# A screen of crystals of two elements by refractive index

Here the question is which of 13 crystals of two elements gives a refractive index of 2.460. A deviation of 0.030 is allowed. The refractive index is calculated candidate by candidate, using PBE+D3(BJ) in Quantum ESPRESSO. Before these calculations, the structures were relaxed. The method for that step was PBE.

We start from known values. Earlier calculations give the minimum direct gap of all candidates, listed here.

```
candidate,structure,minimum direct gap (eV)
CsI,CsCl type,3.77
CsCl,CsCl type,5.01
GaN,zinc blende,1.56
MgTe,wurtzite,2.37
AlN,zinc blende,4.01
CsBr,CsCl type,4.27
SiO2,rutile,5.08
AlN,wurtzite,4.07
AlN,NiAs type,4.85
SiC,zinc blende,4.53
SrCl2,fluorite,5.52
NaCl,rock salt,5.02
AlN,P6_3/mmc,3.28
```

For crystals of two elements, earlier results link two properties. When the minimum direct gap is larger, the refractive index is mostly lower. The search follows this trend.

CsI is calculated first. The result is 1.788. The value is too low. The next crystal, MgTe, has a smaller minimum direct gap: 2.37 eV. It gives 2.354. This lies below the target. A smaller minimum direct gap should help. GaN is taken next, with a minimum direct gap of 1.56 eV. The result is 2.471. The search ends here. This crystal is the one sought.